For CdTe (wurtzite), the biaxial strain in the (11-20) plane is varied until the density equals 5.62 g/cm³ within 0.01 g/cm³. Each run uses r2SCANh+SOC in the unnamed plane-wave code. The available settings are restricted to 0, +1, +2 and +3 %.

The search starts at +3 %, which gives 5.50 g/cm³. So far the result is too low. It is known that stretching a crystal usually lowers its density. The next setting is therefore +1 %, and it yields 5.62 g/cm³. With this result inside the tolerance of the target, the search is complete.